We searched for the thickness of a film with (100) faces that brought the surface energy of TiTaSi4 (Amm2) to 2.10 J/m², within 0.01 J/m², using r2SCAN calculations performed with VASP. The grid of settings comprised 3.5, 5.3, 7.1 and 8.8 Å only.

A first calculation was made at 7.1 Å and gave 1.87 J/m².

Since the value was below the target and one run gave no indication of direction, a second calculation was performed at 8.8 Å, yielding 1.86 J/m².

Since the previous step went the wrong way, a run at 5.3 Å, on the opposite side, was carried out. It yielded 2.03 J/m².

The target had not yet been reached, although the last step went the right way, so the next run was made at 3.5 Å, with the result 2.10 J/m².

The result met the target of 2.10 J/m² within the tolerance, so no further runs were made.

In the order of execution, the runs described in this section were as follows.

```
thickness (Å)  surface energy (J/m²)
7.1                             1.87
8.8                             1.86
5.3                             2.03
3.5                             2.10
```